Among 9 films that contain aluminium, we look for one with an ionisation energy of 5.24 eV ± 0.05 eV. Candidates are calculated one by one with LDA in Quantum ESPRESSO 7.5. Structures had been relaxed with PBE before these calculations. The band gap of each candidate is known from earlier calculations and listed below.

```
candidate         crystal structure                     film  band gap (eV)
ScAl2InO6(010)               P2_1/c                   10.3 Å          1.641
Al2BN3(100)                  Cmc2_1                   13.4 Å          2.905
AlInSbAs(11-20)                 R3m                    8.8 Å          0.823
Al4SbAsP2(11-20)                R3m                   10.1 Å          0.436
AlAs(10-10)                wurtzite                   10.5 Å          1.488
Al5SbAs3P(11-20)                R3m                    8.2 Å          0.917
AlN(0001)                         –  15 Å, Al at the surface          3.248
Al2O3(0001)                    R-3c                    4.4 Å          3.345
ScAlO3(001)                    C2/m                   12.8 Å          3.748
```

Guide: among films that contain aluminium, earlier results link a larger band gap with a higher ionisation energy in most cases.

Al2O3(0001) is calculated first and gives 5.93 eV. Too high, so next a crystal with a smaller band gap: ScAl2InO6(010), at 1.641 eV. It gives 6.44 eV. ScAl2InO6(010) moved the result away from the target, against the rule of thumb. So band gap is not all that counts. The search continues. Since the value is too high, the next candidate has a smaller band gap: Al4SbAsP2(11-20), with 0.436 eV. Result: 5.20 eV. The search is over: this is the crystal sought. Total: three runs.